The task: find the shear strain between [11-20] and [0001] at which CdSe (wurtzite) has a band gap of 0.70 eV, give or take 0.01 eV. Each trial is a TPSS calculation run in VASP. For this exercise, a calculation can be done at 0, +2.25, +4.5 and +6.75 %, but not in between or beyond these values.

Run one is at +2.25 % and yields 0.74 eV.
The value is above the target, but a single run does not show the direction. A second run at 0 % gives 0.77 eV.
From the last two results, a straight line suggests about +5.2 %. So we try +4.5 %, the nearest available setting. The result is 0.70 eV.
That is within the tolerance of the target, so no further runs are needed.